Which of 14 crystals that contain barium has a Young's modulus of 231.1 GPa, within 8.0 GPa? To find out, we calculate the Young's modulus with SevenNet-0 in SevenNet 0.13.0, one candidate at a time. For each candidate, the formation energy is known from previous calculations. These values are collected here.

```
candidate               formation energy (eV/atom)
Ba3Mg2HgB3O9F3 (R3)                         −2.729
BaAl2SnO6 (P4/mmm)                          −2.263
Ba2ZrHfO6 (P4/mmm)                          −3.345
BaSn2PbO6 (Pmm2)                            −1.821
BaNaTi2O6 (P4/mmm)                          −2.693
BaZrAl2O6 (P4/mmm)                          −2.868
BaCaTi4Pb2O12 (Amm2)                        −2.761
BaNaHfNbO6 (F-43m)                          −2.925
Ba4Zr2Hf2S11O (I4/mmm)                      −1.947
KBa4Bi3O (I4/mcm)                           −1.281
BaLuAl4Ge4 (P2/m)                           −0.364
BaSO4 (Cmcm)                                −2.274
BaNaNb2O6 (P4/mmm)                          −2.631
Ba2Si3Ge (P-1)                              −0.439
```

Our choice was guided by earlier results for crystals that contain barium, which show that those with a higher formation energy mostly have a lower Young's modulus.

First we calculate BaNaTi2O6, which gives 191.3 GPa. Since we are below the target, we look for a lower formation energy. For BaNaHfNbO6 it is −2.925 eV/atom, and the result is 208.8 GPa. The last two results define a straight line, which meets the target at a formation energy of about −3.221 eV/atom. Of the remaining candidates, Ba2ZrHfO6 with −3.345 eV/atom is nearest to this, and it gives 232.2 GPa. This crystal is therefore the one we set out to find, with 231.1 GPa as the target, and no further candidates needed checking.